The question is at which strain along [11-20] under uniaxial stress the band gap of BN (P6_3/mmc) reaches 3.386 eV, within 0.008 eV. I answered it with GFN1-xTB calculations in tblite 0.8.0. For this one, runs can be done at -2.4, -1.2, 0, +1.2 and +2.4 % and nowhere in between.

The first run, at 0 %, gives 3.349 eV.

Too low, but a single run doesn't show the trend. A second run at +1.2 % gives 3.314 eV.

A straight line through the last two runs reaches the target at about -1.3 %. The nearest available setting is -1.2 %, which gives 3.384 eV.

The result is within the tolerance around the target, which ends the search after three runs.

All of the runs discussed so far, in the sequence they were performed:

```
strain (%)  band gap (eV)
0                   3.349
1.2                 3.314
-1.2                3.384
```